Which strain along [0001] under uniaxial stress gives GeC (P6_3mc) a band gap of 1.74 eV? A deviation of up to 0.02 eV is accepted. The band gap is calculated with PBEsol in PySCF. The structures were relaxed beforehand with r2SCAN. The available settings are -4.5, -3, -1.5 and 0 %. No others can be computed.

A first calculation at 0 % gives 2.22 eV. The value from the first run is too high. That run used an extreme setting, so every remaining setting lies on one side. We try −3 % next and get 1.98 eV. The step helped but fell short. Continuing to −4.5 % gives 1.75 eV. Close enough to the target of 1.74 eV. The search ends after three runs.